# Searching films that contain platinum for a target maximum atomic spin moment

The aim is to find, among 12 films that contain platinum, one whose maximum atomic spin moment is 1.9 μB to within 0.2 μB. Each candidate is calculated in turn with PBEsol, using FLEUR MaX-R8.1.

From earlier calculations, the density of states near the Fermi level is already known for every candidate:

```
candidate          crystal structure                     film  DOS within 0.2 eV of the Fermi level (states/eV per atom)
FePt(101)                     P4/mmm                   10.9 Å                                                       0.84
LaGdPt6(111)                       –   9 Å, La at the surface                                                       0.93
Fe6AuPt(111)                       –   8 Å, Au at the surface                                                       1.10
CoNiPt2(110)                    Pmmm                    4.3 Å                                                       1.55
Fe2Co3Pt15(111)                    –  11 Å, Fe at the surface                                                       1.38
Co3Pt(111)                Cu3Au type                    4.2 Å                                                       1.04
FeNi3Pt(100)                       –   7 Å, Pt at the surface                                                       1.38
CoPd3Pt2(101)                      –  14 Å, Co at the surface                                                       1.52
GdPt3(111)                         –   9 Å, Gd at the surface                                                       0.92
Ni3Pt(111)                Cu3Au type                    4.2 Å                                                       1.73
Fe3Co4Ni6Pt2(100)                  –  11 Å, Pt at the surface                                                       1.17
MnFe2Pt3(110)                      –  11 Å, Mn at the surface                                                       0.81
```

Past results for films that contain platinum point the way: a higher density of states near the Fermi level has mostly come with a smaller maximum atomic spin moment, and the choice follows from that. Our first calculation is for FeNi3Pt(100) and gives 2.8 μB. The value lies above the target, and CoPd3Pt2(101), whose density of states near the Fermi level of 1.52 states/eV per atom is higher, is tried next. The result is 2.2 μB. From a straight line through the last two results, the target lies at a density of states near the Fermi level of about 1.59 states/eV per atom. The best match left is CoNiPt2(110), with 1.55 states/eV per atom, and it gives 2.0 μB. That matches the target of 1.9 μB, and the search ends after three runs.